The question is which share of Bi replaced by As brings the lattice parameter b of AlGaBiSb (R3m) to 4.347 Å, within 0.010 Å. Calculations with PET-MAD-S 1.6 in UPET answer it. Runs are possible only at 0, 33.3, 66.7 and 100 %.

The first run, at 100 %, gives 4.171 Å. The first setting lay at the edge of the range. The resulting value was too low. The search could only continue in one direction. It continued with 66.7 %. The value there is 4.256 Å. A straight line through the last two results points to roughly 31 %. The next run uses 33.3 %, the nearest setting. It yields 4.341 Å. The value falls inside the tolerance. The search took three runs in all.